Among 10 crystals that contain platinum, we searched for one with a Fermi velocity of 3.564 ×10⁵ m/s to within 0.200 ×10⁵ m/s. Each candidate was calculated in turn with PBEsol as implemented in GPAW.

The volume per atom of each candidate is known from earlier calculations and is listed below.

```
candidate,structure,volume per atom (Å³)
Al2InPt,P-3m1,19.975
CoNiPtW,Pmmm,12.687
LuGa2Pt,P4/mmm,17.357
PtRhMo2,P4mm,14.802
ScPt3,Cu3Au type,15.449
MnAgPtGe,F-43m,15.319
PtGe2,P6/mmm,16.636
FeNiPt2,P4/mmm,13.249
PdPtSi,half-Heusler,16.700
CoPt,Pmma,12.998
```

For crystals that contain platinum, earlier results indicate that the Fermi velocity is mostly higher where the volume per atom is larger. The choice of candidates follows this trend.

The first calculation, for ScPt3, gave 3.909 ×10⁵ m/s. To lower the result, the next candidate needed a smaller volume per atom. MnAgPtGe, with 15.319 Å³, gave 5.665 ×10⁵ m/s. MnAgPtGe did not follow the rule of thumb, since its result lay further from the target. The volume per atom is thus only a partial guide. With the result above the target, we turned to CoPt, whose volume per atom of 12.998 Å³ is smaller. It yielded 3.184 ×10⁵ m/s. A linear estimate based on the last two results points to a volume per atom of about 13.353 Å³. The next candidate was therefore FeNiPt2, at 13.249 Å³, which gave 3.459 ×10⁵ m/s. It is therefore the crystal that was looked for. The search required four runs.